For Al2Ga2InP5 (Imm2), which biaxial strain in the (010) plane gives a band gap of 0.8 eV, to within 0.1 eV? Calculations with PBE, run in ABINIT 10.8.3, will tell us. Each crystal structure was first relaxed with LDA, and the calculations were then performed on the relaxed structures. Calculations are possible at -3.6, -2.4, -1.2 and 0 %, but not at any setting in between.

Starting at 0 %, we obtain 1.5 eV. At the extreme setting the value is too high. With no setting further out to try, the search has to continue on the opposite side, and −1.2 % is the next candidate. Its result is 1.3 eV. From a straight line through the two most recent points, the target lies near −4.2 %. At −3.6 %, the nearest available setting, the result is 0.8 eV. That is within the tolerance, so the search finishes after three runs.